**Tuning of the minimum direct gap of VReS4 (single layer) by strain along a shortest lattice vector under uniaxial stress**

The strain along a shortest lattice vector under uniaxial stress at which the minimum direct gap of VReS4 (single layer) reaches 1.798 eV within 0.010 eV is sought. It is determined by HSE06 calculations with Quantum ESPRESSO. Structures relaxed beforehand with PBE were used. The settings available for runs are limited to 0, +1.5, +3 and +4.5 %.

The first run, at 0 %, gives 1.867 eV. A result above the target was obtained at the very first setting, which lay at one end of the range. Only one direction was therefore left open, and +3 % was run next, giving 1.715 eV. The linear estimate based on the last two runs is +1.4 %. Taking the nearest available setting, +1.5 %, yields 1.793 eV. This result lies within the tolerance of the target value, so no further runs were made.